Worked example: the biaxial strain in the (10-10) plane at which SiC (P3m1) reaches a given volume per atom

The task is to find the biaxial strain in the (10-10) plane at which SiC (P3m1) has a volume per atom of 10.517 Å³, within 0.040 Å³. Each trial is a PBEsol calculation in Quantum ESPRESSO 7.5. The settings at which a run can be made are -2.4, -1.2, 0, +1.2 and +2.4 %, and none besides.

The opening run is made at 0 %, and it returns 10.331 Å³. Our value is too low at this stage. Since stretching a crystal usually gives it more volume, the next setting to try is +2.4 %, and it gives 10.749 Å³.

A straight line through the last two runs reaches the target at about +1.1 %. The nearest available setting is +1.2 %, which gives 10.538 Å³. That result is close enough to the target of 10.517 Å³, and the search ends after three runs.